We have 14 crystals of space group P-6m2 that contain nitrogen and want one whose density is 4.2 g/cm³, give or take 0.3 g/cm³. The density is calculated with VASP at the PBE level, one crystal at a time. The following table gives the mean atomic mass of each candidate. These values are already known.

| candidate | mean atomic mass (u) |
|---|---|
| Sc2TiAgN4 | 37.71 |
| TaW5N6 | 98.68 |
| Na4IN | 38.81 |
| ScV2N2Cl | 35.05 |
| TaCr5N6 | 43.75 |
| ZrIn2S2N2 | 59.00 |
| YAlN2 | 35.98 |
| MoTeBr2N2 | 68.56 |
| Nb4CrN5 | 49.37 |
| W2Mo5N7 | 67.53 |
| RuMoN2 | 56.26 |
| TaMo5N6 | 62.06 |
| Ba6BiSbN2 | 118.27 |
| Nb5MoN6 | 53.71 |

Earlier results for crystals of space group P-6m2 that contain nitrogen show that those with a higher mean atomic mass mostly have a higher density. We use this to guide our choice.

The search starts with Ba6BiSbN2, for which we obtain 5.6 g/cm³. Too high. Following the rule of thumb, we move to a lower mean atomic mass and try TaW5N6 (98.68 u), which gives 15.7 g/cm³. With TaW5N6, we have moved away from the target despite the rule of thumb. The mean atomic mass alone does not decide the result, and we carry on searching. We are above the target, so we go to YAlN2, whose mean atomic mass is lower at 35.98 u. This gives 4.2 g/cm³. That falls within the tolerance, so the search among the crystals is complete.